# Finding the pressure at which TiTa5Ru6 (P2/m) has the desired volume per atom

The aim is to find the pressure at which the volume per atom of TiTa5Ru6 (P2/m) comes to 14.70 Å³, within 0.03 Å³. Calculations with PBEsol in SIESTA 5.4.2 are used for this. Only the settings 0, 3, 6 and 12 GPa are available for runs.

At 0 GPa, the first calculation yields 15.31 Å³. The value obtained is too high. Physically, pressure lowers the volume per atom. The search accordingly proceeds to 6 GPa, with a result of 14.99 Å³. By a linear estimate from the last two runs, the target lies near 11.4 GPa. The closest available setting, 12 GPa, gives 14.70 Å³. The target is 14.70 Å³, and this result falls within the tolerance. The search ends after three runs.